## Search among crystals of three elements for a target effective electron mass

Search over 10 crystals of three elements for an effective electron mass of 0.389 mₑ, within 0.030 mₑ. Method: LDA. Program: GPAW. One candidate per run. The calculations use structures relaxed beforehand with r2SCAN. The minimum direct gap of each candidate is known from earlier calculations. The table lists them.

| candidate | minimum direct gap (eV) |
|---|---|
| CsCdF3 (cubic perovskite) | 4.16 |
| GeC3O8 (C2) | 4.28 |
| TiSiO4 (F-43m) | 4.14 |
| Zn2CdTe3 (Cmc2_1) | 0.83 |
| Na2GeS3 (Cmc2_1) | 2.31 |
| AlGeP (P3m1) | 0.98 |
| YGaO3 (Pnma) | 3.89 |
| SnSiO4 (F-43m) | 2.86 |
| Ca3SeS2 (P-6m2) | 2.46 |
| Zn2CdSe3 (P3m1) | 0.54 |

Earlier results for crystals of three elements show that a larger minimum direct gap mostly goes with a larger effective electron mass. This guides the choice.

First candidate: AlGeP, with 0.342 mₑ.

That is too low. So the next candidate has a larger minimum direct gap: Na2GeS3, with 2.31 eV. It gives 0.382 mₑ.

This is the crystal searched for. The search ends.